## Tuning the maximum zone-centre phonon frequency without LO shift of Ga2Ru (Fddd) by biaxial strain in the (100) plane

Target: a maximum zone-centre phonon frequency without LO shift of 274.30 cm⁻¹ for Ga2Ru (Fddd), within 2.00 cm⁻¹. The setting varied is biaxial strain in the (100) plane, and the maximum zone-centre phonon frequency without LO shift is calculated with PBEsol using the unnamed code. Runs are available only at -2, -1, 0, +1 and +2 %.

Run 1 was made at -1 % and gave 303.29 cm⁻¹. A second point is needed to find the direction, as the value is too high. At +1 % it is 282.67 cm⁻¹. The next setting comes from a straight line through the last two runs, which hits the target at roughly +1.8 %. Nearest available is +2 %, with 273.12 cm⁻¹. This lies within tolerance of the target of 274.30 cm⁻¹, and the search ends after three runs.